# Selection of a crystal with a specified density of states near the Fermi level from films that contain tungsten

The search concerned 14 films that contain tungsten. A density of states near the Fermi level of 0.48 states/eV per atom, with a tolerance of 0.02 states/eV per atom, was to be found, and the candidates were calculated one at a time at the r2SCAN level with VASP. The mean nearest-neighbour distance of each candidate is known from earlier calculations and is listed below.

| candidate | crystal structure | film | mean nearest-neighbour distance (Å) |
|---|---|---|---|
| IrW(001) | Pmma | 9.6 Å | 2.7006 |
| ReW3(010) | Immm | 8.9 Å | 2.6669 |
| WMo(110) | CsCl type | 13.3 Å | 2.6863 |
| Ta3WN4(100) | Imm2 | 7.3 Å | 2.1283 |
| IrWO4(010) | Cmmm | 10.0 Å | 1.9624 |
| Ti2WMoC4(010) | C2/m | 6.1 Å | 2.0549 |
| VWSi4(100) | Cmmm | 11.2 Å | 2.5241 |
| Ta2W2Mo3(110) | C2/m | 13.1 Å | 2.6769 |
| TaWSi(010) | Ima2 | 12.0 Å | 2.5415 |
| NbW4(110) | I4/mmm | 4.5 Å | 2.5912 |
| W5Mo(100) | C2/m | 18.9 Å | 2.7013 |
| WAs(110) | I4_1md | 5.9 Å | 2.5212 |
| ZrWSi2(010) | Pmc2_1 | 14.9 Å | 2.4874 |
| TaWMo3(010) | Cm | 6.7 Å | 2.6766 |

For films that contain tungsten, it was found earlier that the density of states near the Fermi level is mostly higher where the mean nearest-neighbour distance is larger. This trend is used in selecting candidates.

The search was started with IrW(001). Its density of states near the Fermi level was found to be 0.83 states/eV per atom. Since the last result was too high, a candidate with a smaller mean nearest-neighbour distance was taken. For Ti2WMoC4(010) (2.0549 Å), 0.45 states/eV per atom was obtained. A linear estimate from the last two results indicated a mean nearest-neighbour distance of about 2.1059 Å. The nearest remaining candidate, Ta3WN4(100) (2.1283 Å), yielded 0.49 states/eV per atom. The target of 0.48 states/eV per atom is thus met within the tolerance, and the search is concluded after three runs.